Share of V replaced by W required for a given volume per atom of V (bcc)

At what share of V replaced by W does V (bcc) have a volume per atom of 14.195 Å³, within 0.100 Å³? Calculations with PBEsol in Quantum ESPRESSO answer this. The data cover the settings 0, 25, 50, 75 and 100 % and no others.

The search begins at 0 %, with a result of 12.933 Å³.

Too low a value at the very first setting, which lies at one end of the range, leaves settings on one side only. Of these, 25 % is tried next and gives 13.592 Å³.

On a straight line through the previous two results the target falls at about 48 %. Running at 50 %, the nearest setting, gives 14.145 Å³.

The search is complete after three runs, since the result lies within the tolerance.